### A search over the biaxial strain in the (0001) plane for a target volume per atom of BaVSe3 (P6_3/mmc)

Using Quantum ESPRESSO 7.5 at the PBE level, I search for the biaxial strain in the (0001) plane that brings the volume per atom of BaVSe3 (P6_3/mmc) to 26.25 Å³, with a tolerance of 0.05 Å³. For this question I was limited to -1, 0, +1 and +2 %.

I begin at 0 %, where I find 25.46 Å³.

At this point my result was too low. It is known that stretching a crystal usually gives it more volume, so the next setting I chose was +2 %, and it yielded 26.22 Å³. The result agrees with 26.25 Å³ within the tolerance, which concluded the search. In total I made two runs.